## Finding the pressure that gave NiRuSi4 (R-3m) a set mean nearest-neighbour distance

Aim of this series: the pressure giving NiRuSi4 (R-3m) a mean nearest-neighbour distance of 2.3505 Å within 0.0020 Å, found from runs with MACE-MPA-0 in MACE. Runs were possible only at 0, 3, 6 and 9 GPa.

The first run, at 0 GPa, gave 2.3804 Å.

So far the result was too high. It is known that pressure usually brings the atoms closer together. On that basis 6 GPa was chosen next. It gave 2.3495 Å. That met the target within the tolerance. The search was closed after two runs.